From a set of 14 films with (111) faces that contain platinum, a crystal with a surface energy of 1.62 J/m², within 0.03 J/m², is to be found by successive PET-OMat-S calculations with UPET 0.3.1. The following table lists the candidates together with their mean nearest-neighbour distance, taken from earlier calculations.

| candidate | crystal structure | film | mean nearest-neighbour distance (Å) |
|---|---|---|---|
| MnPt3(111) | Cu3Au type | 11.3 Å | 2.7416 |
| FePt3(111) | Cu3Au type | 8.9 Å | 2.6867 |
| Ni3Pt(111) | Cu3Au type | 4.2 Å | 2.4905 |
| TiPt3(111) | Cu3Au type | 4.5 Å | 2.6043 |
| VPt3(111) | Cu3Au type | 6.7 Å | 2.7212 |
| Al2Pt(111) | antifluorite | 13.6 Å | 2.5447 |
| K2PtBr6(111) | Fm-3m | 18.3 Å | 2.7484 |
| Fe3Pt(111) | Cu3Au type | 4.3 Å | 2.5428 |
| PdPt3(111) | Cu3Au type | 9.1 Å | 2.7686 |
| CoPt3(111) | Cu3Au type | 8.8 Å | 2.6825 |
| ZnPt3(111) | Cu3Au type | 4.5 Å | 2.7209 |
| Cu3Pt(111) | Cu3Au type | 4.2 Å | 2.5595 |
| Ag3Pt(111) | Cu3Au type | 4.6 Å | 2.8035 |
| CdPt3(111) | Cu3Au type | 4.6 Å | 2.7625 |

Candidates are selected on the basis that, for films with (111) faces that contain platinum, earlier results mostly link a larger mean nearest-neighbour distance with a lower surface energy. For PdPt3(111), chosen as the starting candidate, the surface energy is found to be 1.46 J/m². A smaller mean nearest-neighbour distance is sought next because the value is too low, and MnPt3(111), with a mean nearest-neighbour distance of 2.7416 Å, gives 1.56 J/m². The target is estimated at a mean nearest-neighbour distance of about 2.7254 Å by a straight line through the last two points, and VPt3(111), with 2.7212 Å, is the closest remaining choice. It gives 1.63 J/m². This crystal is therefore the one sought, and the search was ended after three runs.